Finding the biaxial strain in the plane normal to [001] at which SnO (litharge) reaches a target shortest interatomic distance

In this protocol the biaxial strain in the plane normal to [001] is varied until the shortest interatomic distance of SnO (litharge), calculated with PBE+D3(BJ) in the unnamed plane-wave code, matches 2.247 Å within 0.003 Å. The setup permits computations at -1.94, -0.59, 0, +1.35 and +1.64 %, and no further settings are included in the series.

The first run, at +1.35 %, gives 2.254 Å.

As the current result is too high and stretching a crystal usually moves its atoms apart, the search continues on the side this indicates, with 0 %. That run gives 2.241 Å. Since 0 % and +1.35 % are adjacent settings whose results bracket the target of 2.247 Å, and neither result falls within the tolerance, the search closes without success. The best available choice is 0 %, at 2.241 Å, and the straight line joining the two results meets the target at about +0.62 %.